Among 10 crystals of space group P3m1, one with an elastic constant C33 of 243.14 GPa, within 20.00 GPa, is sought. Candidates are calculated one at a time with MACE-MPA-0 in MACE 0.3.16.

Known values of mean nearest-neighbour distance from earlier calculations:

\begin{tabular}{lr}
\hline
candidate & mean nearest-neighbour distance (Å) \\
\hline
Ga2InAsP2 & 2.4482 \\
LaGdSeO2 & 2.4892 \\
CoPtMo2 & 2.6246 \\
HfV5CN5 & 2.1124 \\
MgCd3Se4 & 2.6593 \\
CoNi3PtGe & 2.4021 \\
Si7SnC8 & 1.9109 \\
Al3AsP2 & 2.3905 \\
EuZnCdP2 & 2.6429 \\
Al3NiRhIr & 2.5516 \\
\hline
\end{tabular}

For crystals of space group P3m1, earlier results link a larger mean nearest-neighbour distance to lower values of elastic constant C33 in most cases, which guides the choice of candidate.

For EuZnCdP2, the first candidate, the elastic constant C33 is 86.47 GPa. That is too low, so a crystal with a smaller mean nearest-neighbour distance comes next: Al3AsP2, with 2.3905 Å. It gives 169.06 GPa. A linear estimate from the last two results points to a mean nearest-neighbour distance of about 2.1641 Å. The nearest remaining candidate is HfV5CN5, at 2.1124 Å, which gives 497.88 GPa. For a target of 243.14 GPa, the search rule and the results so far narrow the mean nearest-neighbour distance to between 2.1124 Å and 2.3905 Å. No untried candidate lies in this interval, so the search stops here. The closest result remains 169.06 GPa, for Al3AsP2.